# Matching a wanted effective hole mass within a set of crystals of two elements

Which of these 12 crystals of two elements has an effective hole mass of 1.598 mₑ, within 0.060 mₑ? To find out, we calculate the effective hole mass candidate by candidate, with r2SCAN in VASP 6.6.1. We take the crystal structures as relaxed earlier with PBE+D3(BJ).

Before starting, it helps to recall the minimum direct gap of the candidates, known from earlier calculations:

| candidate | minimum direct gap (eV) |
|---|---|
| PbO (P4/nmm) | 2.528 |
| PbO (Pbcm) | 2.649 |
| BaO (P4/nmm) | 4.211 |
| AlCl3 (C2/m) | 5.903 |
| HfS2 (CdI2 type) | 2.151 |
| MoSe2 (P6_3/mmc) | 1.562 |
| MoS2 (R3m) | 1.887 |
| SnSe2 (CdI2 type) | 1.220 |
| MoSe2 (R3m) | 1.638 |
| MoS2 (P6_3/mmc) | 1.821 |
| SrO (P4/nmm) | 3.929 |
| WS2 (P6_3/mmc) | 1.963 |

To choose among the candidates, we use a trend seen in earlier results for crystals of two elements: those with a larger minimum direct gap mostly show a larger effective hole mass. The calculation for HfS2 comes first and gives 0.651 mₑ. That lies below the target, so we look for a larger minimum direct gap. The choice is SrO, whose minimum direct gap is 3.929 eV, and the result is 1.492 mₑ. A linear estimate gives a minimum direct gap of about 4.153 eV. Among the remaining candidates, BaO comes closest at 4.211 eV. It gives 1.643 mₑ. With this, the target of 1.598 mₑ is met, and the search among the crystals ends.